Calculations with AM05 in VASP are used to find out which biaxial strain in the (100) plane brings the density of B3PN2 (Imm2) to 3.19 g/cm³, to within 0.01 g/cm³. Calculations can only be carried out at the following settings: 0, +1.2, +2.4 and +3.6 %.

The first run, at 0 %, gives 3.32 g/cm³.

The current result is too high. From physics it is known that stretching a crystal usually lowers its density. Following this, the next run used +2.4 % and gave 3.18 g/cm³.

Since this lies within the tolerance, no further runs are needed.

Interpolation between the runs gives about +2.23 % as the setting for exactly 3.19 g/cm³.